Our candidates are 9 crystals of two elements. The goal is a formation energy of -0.7221 eV/atom, within 0.1000 eV/atom. Each calculation uses PBE in ABINIT and covers one crystal.

We already know the mean nearest-neighbour distance of each candidate from earlier calculations:

```
candidate   structure  mean nearest-neighbour distance (Å)
GeO2           rutile                                 1.89
BaSi2          P4_132                                 2.77
TiC          P6_3/mmc                                 2.09
SiO2           C222_1                                 1.62
ScP         rock salt                                 2.66
AlP           WC type                                 2.57
SiO2           P3_121                                 1.62
VN             P4/nmm                                 2.04
AlPt3      Cu3Au type                                 2.77
```

Earlier results for crystals of two elements show that those with a larger mean nearest-neighbour distance mostly have a higher formation energy. We use this to guide the choice.

First candidate: AlP. Its formation energy is -0.1512 eV/atom. This is too high, so we go to a crystal with a smaller mean nearest-neighbour distance. That is TiC, with 2.09 Å. Its result is -0.6602 eV/atom. So the search ends here, after two runs. This is the crystal we wanted.